Among 10 crystals of three elements, the workflow searches for one with a bulk modulus of 174.06 GPa within 6.00 GPa. The bulk modulus is obtained from SevenNet-l3i5 calculations in SevenNet, one candidate at a time.

Before the search begins, the volume per atom of each candidate is taken from earlier calculations and listed in the table that follows.

```
candidate	structure	volume per atom (Å³)
GaSbTe3	Cc	35.992
Al4NiRu	R-3m	16.004
Co2PdPt	P4mm	13.589
GaCoO3	cubic perovskite	10.053
Co2NiPt	Amm2	12.166
Al5GaN6	P31m	10.803
ScTaGe4	F222	17.433
HfVNi2	P4/mmm	14.174
GdYTe2	P-6m2	30.185
Sc2InN3	I4/mmm	12.031
```

In earlier results for crystals of three elements, the bulk modulus mostly falls as the volume per atom rises, so that a larger volume per atom goes with a lower bulk modulus. The candidates are chosen accordingly.

Starting with Co2NiPt, the calculated bulk modulus is 220.35 GPa. The result is above the target. The search therefore moves to a crystal with a larger volume per atom, Al4NiRu (16.004 Å³), which gives 95.62 GPa. The last two results, joined by a straight line, meet the target at a volume per atom of about 13.590 Å³. Of the remaining crystals, Co2PdPt (13.589 Å³) is closest. It gives 175.99 GPa. This time the calculation gives 175.99 GPa for Co2PdPt, which meets the target, so the search stops here.